The task is to find the biaxial strain in the (001) plane that gives Mg2As2O7 (C2/m) a strain normal to the plane of 1.555 %. The result may differ from the target by 0.200 %. Each run uses SevenNet-0 in SevenNet. The available settings are limited to -2, -1, +1 and +2 %.

The search starts at -1 %. The result is 0.936 %. The current value is too low. From physics, a crystal that is stretched in a plane usually gets thinner across it. The search therefore moves to -2 %. This run gives 1.915 %. No available setting meets the target. The results for -2 % and -1 % lie on either side of 1.555 %. Both miss the tolerance. The closest is -2 %, which gives 1.915 %. Straight-line interpolation puts the target at about -1.6 %.